### Formation energy across crystals that contain ruthenium and choice of a crystal with the wanted value

Which of 11 crystals that contain ruthenium has a formation energy of -0.70 eV/atom, within 0.07 eV/atom? To answer this, the formation energy was calculated for one candidate at a time with HSE06 in the unnamed plane-wave code.

For reference, the table below lists the volume per atom of all candidates, taken from earlier calculations.

| candidate | volume per atom (Å³) |
|---|---|
| InRu2Pb3 (Fmmm) | 22.9 |
| Ru2SiGe (P2_1) | 13.5 |
| Al4Co2CuRu (I4/mmm) | 12.1 |
| IrRuO4 (I4_1md) | 10.3 |
| Ba2LiRuO6 (Fm-3m) | 13.0 |
| Ir3Ru3W2 (P-6m2) | 14.0 |
| Al4RuOs (P2_1/c) | 13.8 |
| Ca2LiRuO6 (I4/m) | 11.0 |
| Ti2AlRu3 (P4/mmm) | 13.9 |
| Sr2TiRuO6 (Fm-3m) | 11.9 |
| RuMo (Pmma) | 14.3 |

For crystals that contain ruthenium, earlier results indicate that the formation energy is mostly higher where the volume per atom is larger. This relation was used to choose candidates.

1. For RuMo, the first candidate, the result is 0.10 eV/atom.
2. The value lies above the target. The search therefore moves to Sr2TiRuO6, whose volume per atom of 11.9 Å³ is smaller, and obtains -2.57 eV/atom.
3. A linear estimate from the last two results places the target near a volume per atom of 13.6 Å³, so Ru2SiGe, at 13.5 Å³ the closest among those left, is calculated next. It yields -0.65 eV/atom.

This crystal is therefore the one sought, and the search ends here.